Matching a required maximum atomic spin moment within a set of crystals of space group Cmmm

This record covers a search among 14 crystals of space group Cmmm for a maximum atomic spin moment of 2.49 μB within 0.10 μB. The maximum atomic spin moment of each candidate was calculated individually, using PBE in GPAW 26.7.0. The structures were not relaxed in these runs. They had been relaxed earlier with PBEsol.

The density of states near the Fermi level of each candidate was already known from earlier calculations and is listed below.

| candidate | DOS within 0.2 eV of the Fermi level (states/eV per atom) |
|---|---|
| MnAu3 | 0.43 |
| NbVO4 | 0.55 |
| TaCrS4 | 0.38 |
| NbRuO4 | 0.67 |
| CrCoBr4 | 0.72 |
| MnAg3 | 0.47 |
| Ni3Pt | 1.53 |
| Co2NiRu | 1.38 |
| FeCo2Sn3 | 1.01 |
| TiMnGa2 | 0.64 |
| MnCu3 | 0.46 |
| TaCrSe4 | 0.42 |
| Co2NiPd | 1.08 |
| CoW5 | 0.87 |

The choice was guided by earlier results for crystals of space group Cmmm, among which a higher density of states near the Fermi level mostly went with a smaller maximum atomic spin moment.

Co2NiPd was calculated first. Its maximum atomic spin moment came out at 1.79 μB. The value was below the target. CoW5 followed, with a lower density of states near the Fermi level of 0.87 states/eV per atom, and yielded 1.29 μB. The rule of thumb failed for CoW5, whose result moved further from the target. The density of states near the Fermi level was clearly not the only influence, and the search proceeded. With the result too low, the search moved to a lower density of states near the Fermi level: MnCu3 (0.46 states/eV per atom), which gave 3.18 μB. The last two results, joined by a straight line, indicated a density of states near the Fermi level of roughly 0.61 states/eV per atom. The next candidate was TiMnGa2 (0.64 states/eV per atom), giving 2.43 μB. This crystal satisfied the criterion, and the search was closed.